The question here is at which biaxial strain in the (001) plane the mean nearest-neighbour distance of Al3SbP2 (I-4m2) reaches 2.430 Å, within 0.001 Å. I answered it with PBEsol calculations in VASP. I could run the calculations only at the following settings: -0.8, 0, +0.8 and +1.6 %.

I began at 0 %, which gave 2.436 Å.

It is known that stretching a crystal usually moves its atoms apart. Because the current value was too high, this pointed to -0.8 % as the next setting, and the run there gave 2.430 Å. Since this value lies within the tolerance, no further runs were needed, and the search took two runs in total.